**Target formation energy search across crystals that contain vanadium**

We search 10 crystals that contain vanadium for one with a formation energy of -2.645 eV/atom, give or take 0.100 eV/atom, running r2SCAN in VASP 6.6.1 for one candidate at a time. Below, the table gives each candidate with its mean nearest-neighbour distance from earlier calculations.

| candidate | mean nearest-neighbour distance (Å) |
|---|---|
| Ta2Nb2V3N7 (C2/m) | 2.059 |
| Ca2ScVO6 (P4/mmm) | 2.048 |
| VGa (Cmcm) | 2.528 |
| Ta4NbV3C4 (Pm) | 2.099 |
| TaV2N3 (I4/mmm) | 2.025 |
| TaVCN (P-6m2) | 2.044 |
| V2SiS2N2 (P-6m2) | 2.073 |
| NaVAgF6 (F-43m) | 2.030 |
| LiV2O5 (Pmmn) | 1.777 |
| V2Ge2SnC (I-4m2) | 2.254 |

Earlier results for crystals that contain vanadium show that those with a larger mean nearest-neighbour distance mostly have a higher formation energy. This guides the choice of candidates. First candidate: Ta2Nb2V3N7. Its formation energy comes out at -1.145 eV/atom. That is too high, so we move to a crystal with a smaller mean nearest-neighbour distance: LiV2O5, at 1.777 Å. It gives -2.570 eV/atom. This crystal fits -2.645 eV/atom, so the search closes after two runs.